Using GPAW 26.7.0 with LDA, we calculate the ionisation energy of 14 films that contain nitrogen, one at a time, until one reaches 5.56 eV within 0.09 eV.

From earlier calculations, the candidates have the following values of mean nearest-neighbour distance.

```
candidate       crystal structure                    film  mean nearest-neighbour distance (Å)
SiGeN2O(010)                   Cc                   5.6 Å                                 1.67
Ge2SiN4(010)               P2_1/m                   4.5 Å                                 1.73
AlInSbN(11-20)                R3m                   3.8 Å                                 2.05
AlN(10-10)               wurtzite                   8.0 Å                                 1.81
Si2GeN4(010)               P2_1/m                   5.9 Å                                 1.69
YN(001)                 rock salt                  14.5 Å                                 2.34
Al4As3N(10-10)                  –  14 Å, N at the surface                                 2.24
Al2PN(11-20)                 P3m1                   6.9 Å                                 1.95
CuPN2(110)                  I-42d                   9.3 Å                                 1.71
Sc2InN3(110)               I4/mmm                   4.5 Å                                 2.13
B5P3N2(110)                     –   8 Å, N at the surface                                 1.73
NaCNO(11-20)                  R3m                   6.9 Å                                 1.47
InAlN2(110)                 I-42d                   9.9 Å                                 1.91
ZnGeN2(100)                Pna2_1                   8.1 Å                                 1.83
```

Earlier results for films that contain nitrogen show that those with a larger mean nearest-neighbour distance mostly have a lower ionisation energy, which guides our choice among them.

1. We start with SiGeN2O(010), which gives 6.61 eV.
2. The value is above the target. The next candidate should have a larger mean nearest-neighbour distance. InAlN2(110) has 1.91 Å, and it gives 5.59 eV.

This crystal fits the search, and no further candidates need to be checked.